We searched for the biaxial strain in the (001) plane that gave AgGaS2 (I-42d) a density of 4.743 g/cm³, within 0.008 g/cm³. The calculations used MS0 in VASP. Runs were possible only at -4.5, -3, -1.5 and 0 %.

First we tried 0 %. That gave 4.644 g/cm³. So far the result was too low. It is known that stretching a crystal usually lowers its density. That pointed to -1.5 % as the next setting. The run gave 4.691 g/cm³. The linear estimate from the last two runs was about -3.2 %. The nearest setting we could use was -3 %. There the value was 4.747 g/cm³. The target was 4.743 g/cm³, and this result fell within the tolerance. The search ended.